Which of 15 crystals that contain zinc has a minimum direct gap of 2.6 eV, within 0.2 eV? The minimum direct gap is calculated with PBE0@PBE in GPAW 26.7.0 for one candidate at a time. The structures entering these calculations are those obtained earlier by relaxation with PBEsol.

The following table gives the known mean atomic mass of every candidate.

| candidate | structure | mean atomic mass (u) |
|---|---|---|
| Zn2CdS3 | P3m1 | 56.56 |
| CaZnCd2O4 | Amm2 | 49.28 |
| Zn2SeS | P-4m2 | 60.45 |
| MgZnO2 | I4_1/amd | 30.42 |
| MgZnIn4O8 | F-43m | 48.35 |
| MgZnO2 | P4/mmm | 30.42 |
| ZnSnO3 | C2/m | 46.42 |
| KZnAs | P6_3/mmc | 59.80 |
| Mg2ZnO3 | C2/m | 27.00 |
| MgZn3Se2S2 | P3m1 | 55.31 |
| Zn2CdSe3 | P6_3mc | 80.01 |
| ZnHgSeS | R3m | 94.25 |
| ZnCdF4 | Cmmm | 42.30 |
| Zn2As2O7 | C2/m | 35.69 |
| ZnCdTe2 | P3m1 | 108.25 |

Among crystals that contain zinc, a higher mean atomic mass has mostly gone together with a smaller minimum direct gap in earlier results, and the choice of candidates follows this trend.

1. For Zn2CdS3, the first candidate, the calculated minimum direct gap is 3.3 eV.
2. Too high a result calls for a higher mean atomic mass. The choice falls on Zn2SeS, whose mean atomic mass is 60.45 u, and it gives 3.5 eV.
3. Against the rule of thumb, Zn2SeS moved the value away from the target. The mean atomic mass alone does not decide the result, and the search continues. Since the value is too high, Zn2CdSe3 is chosen next for its higher mean atomic mass of 80.01 u. It yields 2.5 eV.

This crystal is therefore the one sought, and the search ends.